The aim is to find the biaxial strain in the (110) plane at which Cu2ZnSnSe4 (I-42m) has a maximum zone-centre phonon frequency without LO shift of 220.9 cm⁻¹, to within 0.6 cm⁻¹. The runs use PBEsol in the unnamed plane-wave code. The settings available for the runs are -2, -1, 0, +1 and +2 %, and no others.

The first run, at 0 %, gives 222.6 cm⁻¹.

That is too high. One run does not show which way to go, so a second run follows at -1 %. It gives 226.3 cm⁻¹.

Wrong direction. Going to the other side, at +1 %, gives 219.7 cm⁻¹.

Between the neighbouring settings 0 % and +1 % lies the target of 220.9 cm⁻¹, and neither result is within the tolerance. The nearest is +1 %, at 219.7 cm⁻¹. Linear interpolation between the two results places the target at roughly +0.6 %.

All runs so far are collected in the following table, in chronological order.

```
strain (%)	max. phonon at Γ, no LO shift (cm⁻¹)
0	222.6
-1	226.3
1	219.7
```